# Selecting from point defects in crystals that contain oxygen a crystal of given change in volume per atom

Calculations with SIESTA, using RPBE, are performed candidate by candidate in order to find which of 9 point defects in crystals that contain oxygen has a change in volume per atom of 3.78 %, within 0.20 %.

Earlier calculations give the distance to the site's neighbours of each candidate, as listed in the table below.

| candidate | crystal structure | defect | mean distance to neighbours (Å) |
|---|---|---|---|
| Cu2S3O12 | R-3 | Cd-doped, cell of 34 atoms | 2.341 |
| SnO2 | P4_2/mnm | Sb-doped, cell of 24 atoms | 2.125 |
| Ba2Zr7O16 | R-3 | Hf-doped, cell of 25 atoms | 2.130 |
| LiAuO | I4/mmm | 25% Pb | 2.590 |
| CrO2 | rutile | 12.5% Fe | 1.922 |
| Zr3HfO8 | Pmm2 | Bi-doped, cell of 24 atoms | 2.276 |
| Ba2SrPbO | P4/mmm | 25% Zr, +3.6% biaxial strain in the (001) plane | 2.080 |
| Na6PbO5 | I4mm | 5.56% Cd | 2.246 |
| BaSnO3 | cubic perovskite | 12.5% K | 3.080 |

For point defects in crystals that contain oxygen, previous results indicate that the change in volume per atom tends to be larger when the distance to the site's neighbours is larger. This tendency informs which candidate is tried.

First in line is CrO2 with 12.5% Fe, with a calculated change in volume per atom of −0.50 %. This is too low, so a crystal with a larger distance to the site's neighbours is taken next: Na6PbO5 with 5.56% Cd, whose distance to the site's neighbours is 2.246 Å. It gives 1.80 %. A linear estimate places the target at a distance to the site's neighbours of about 2.525 Å, and the remaining candidate nearest to it is LiAuO with 25% Pb, whose distance to the site's neighbours is 2.590 Å. Its result is 16.14 %. On a linear estimate from the last two results, the target corresponds to a distance to the site's neighbours of roughly 2.293 Å. The closest remaining candidate is Bi-doped Zr3HfO8, at 2.276 Å, which yields 3.68 %. This is the crystal that was looked for, and no further candidates need be examined.